Density of CdSe (wurtzite) as a function of biaxial strain in the (0001) plane

Calculations with PBE in VASP 6.6.1 were used to find the biaxial strain in the (0001) plane giving CdSe (wurtzite) a density of 5.402 g/cm³, within 0.010 g/cm³. The set of settings was fixed in advance at -2.4, -1.2, 0, +1.2 and +2.4 %, so runs could be made at these values only.

The search began at -2.4 %, which gave 5.478 g/cm³.

With the value so far too high, the search moved to the side indicated by the physics, because stretching a crystal usually lowers its density. The run at 0 % gave 5.325 g/cm³.

A straight line through the last two runs reached the target at about -1.2 %. The nearest setting available, -1.2 %, gave 5.400 g/cm³.

This was within the tolerance, and the search ended after three runs.